At which share of K replaced by Na does the Poisson's ratio of KH (rock salt) come to 0.1988, within 0.0020? Calculations with r2SCAN+D3(BJ) in GPAW 26.7.0 are used to answer this. Runs are possible at 0, 25, 50, 75 and 100 % only, so the answer has to be one of these settings.

The first run, at 75 %, gives 0.1753. A second run at 25 % is needed, because the value is too low and one point alone does not show the direction. It gives 0.1938. Drawing a straight line through the last two results puts the target at about 11 %. Of the available settings, 0 % is nearest, and it gives 0.1987. With this value inside the tolerance, the search stops after three runs.

The table that follows gives every run in the sequence in which it was carried out.

```
share replaced (%)  Poisson's ratio
75                           0.1753
25                           0.1938
0                            0.1987
```